I wanted to find, among 14 crystals of space group Cm, one with a density of states near the Fermi level of 0.36 states/eV per atom give or take 0.02 states/eV per atom. Each candidate was calculated in turn with PBEsol in VASP.

I collected the volume per atom of the candidates from earlier calculations in this table:

| candidate | volume per atom (Å³) |
|---|---|
| Al2Ga2SbN3 | 16.7 |
| ZrHf2TiN4 | 11.0 |
| In4Ag5Sn | 20.8 |
| Ta2V3CN4 | 9.5 |
| TaNb3As2P2 | 16.3 |
| Hf2CoNi3Si4 | 13.2 |
| TaCrN2 | 11.0 |
| In2Ag2Sb | 21.8 |
| MnCoNi2B2 | 8.6 |
| Ca2Sn2Te3Se3 | 29.6 |
| Al4Ni3 | 12.9 |
| TaSi4Ge5 | 22.1 |
| WMoSb2P2 | 17.8 |
| ZrPt2GeN4 | 13.4 |

In earlier results for crystals of space group Cm, the ones with a larger volume per atom mostly had a lower density of states near the Fermi level, which is what I used here. I began with Al4Ni3. Its density of states near the Fermi level comes out at 0.33 states/eV per atom. To bring the value up, ZrHf2TiN4 is chosen for its smaller volume per atom (11.0 Å³). Result: 0.36 states/eV per atom. That matches 0.36 states/eV per atom, so this is the crystal I was after, found in two runs.